The task is to determine the strain along [110] under uniaxial stress that brings the mean nearest-neighbour distance of Ge2Sn3C (I-4m2) to 2.462 Å, allowing a deviation of 0.001 Å. Each run is a PET-OMAD-S calculation in UPET. Consider only 0, +1.5, +3 and +4.5 %, since runs at any other setting are not possible here.

Start with +1.5 %. The result is 2.452 Å. The current result is too low. It is known that stretching a crystal usually moves its atoms apart. The search therefore moves to +3 %, which gives 2.457 Å.

From the last two runs, a linear estimate gives +4.5 %. The run at the nearest setting, +4.5 %, yields 2.463 Å. The result is within the tolerance of the target value, so no further run is needed. The search took three runs.

The following table lists each run in turn, from first to last.

| strain (%) | mean nearest-neighbour distance (Å) |
|---|---|
| 1.5 | 2.452 |
| 3 | 2.457 |
| 4.5 | 2.463 |